Goal for CoNi2Cu2 (R3m): find the pressure that gives a volume per atom of 11.137 Å³, to within 0.040 Å³. Runs are done in UPET 0.3.1 at the PET-OMat-S level. Runs can be done only at 0, 5, 10 and 15 GPa.

Starting at 10 GPa, the calculation gives 10.605 Å³. Pressure lowers the volume per atom. With the value too low, that points to 5 GPa as the next setting. Result: 10.855 Å³. The last two runs, joined by a straight line, put the target near −0.6 GPa. Next is 0 GPa, the nearest available, with 11.144 Å³. That is within the tolerance of the target, so the search stops here.